### Search over share of Rb replaced by Cs for a wanted density in RbAsO2 (Pbcm)

Which share of Rb replaced by Cs brings the density of RbAsO2 (Pbcm) to 4.37 g/cm³ within 0.02 g/cm³? r2SCAN runs in VASP decide it. Only 0, 25, 50, 75 and 100 % are available as settings.

First run at 0 %: 4.02 g/cm³. With the first run at an end of the range and its value too low, only one direction is left. Running 25 % gives 4.12 g/cm³. Still short of the target. Continuing to 50 % gives 4.21 g/cm³.

By a linear estimate the target lies at about 94 %. Next run at 100 %, the nearest setting: 4.40 g/cm³. Between 50 % and 100 % the target is crossed. Next 75 %, giving 4.31 g/cm³. 75 % and 100 % are neighbouring settings, and the target of 4.37 g/cm³ falls between their results, yet neither result is within tolerance. The search ends without a match. The closest result is 4.40 g/cm³, for 100 %. Linear interpolation puts the target at about 92 %.

The table lists each run in sequence.

| share replaced (%) | density (g/cm³) |
|---|---|
| 0 | 4.02 |
| 25 | 4.12 |
| 50 | 4.21 |
| 100 | 4.40 |
| 75 | 4.31 |